We search 9 crystals that contain lithium for a density of 4.449 g/cm³. The tolerance is 0.200 g/cm³. Candidates are calculated one at a time with LDA in VASP 6.6.1. We already know the mean atomic mass of every candidate. It is listed below:

```
candidate           mean atomic mass (u)
LiCl (I4/mmm)                      21.20
Li2CuO2 (C2/m)                     21.88
Li2MgSiSe3S (Cm)                   41.91
Li2AgPd (Heusler)                  57.04
Li4WO4 (I4/mmm)                    30.62
Li5ScTeN2 (P4/mmm)                 26.14
LiPd2Ge (Heusler)                  73.10
Li4GeO4 (Cmcm)                     18.27
LiTiSe2 (P-3m1)                    53.19
```

Earlier results for crystals that contain lithium show a trend. Those with a higher mean atomic mass mostly have a higher density. We use this to guide the choice.

The first candidate is Li5ScTeN2. Its density comes out as 2.946 g/cm³.

We are below the target. We pick a crystal with a higher mean atomic mass. That is Li2MgSiSe3S, with 41.91 u, and it gives 3.248 g/cm³.

Too low. The next choice is Li2AgPd, whose mean atomic mass is higher, at 57.04 u. Its result is 7.320 g/cm³.

We are above the target. We pick a crystal with a lower mean atomic mass. That is LiTiSe2, with 53.19 u, and it gives 5.152 g/cm³.

The search ends here without a match. From the results so far and the rule that guided the search, the wanted crystal should have a mean atomic mass between 41.91 u and 53.19 u. None of the untried candidates has a mean atomic mass in that range. The closest result was that of LiTiSe2, at 5.152 g/cm³.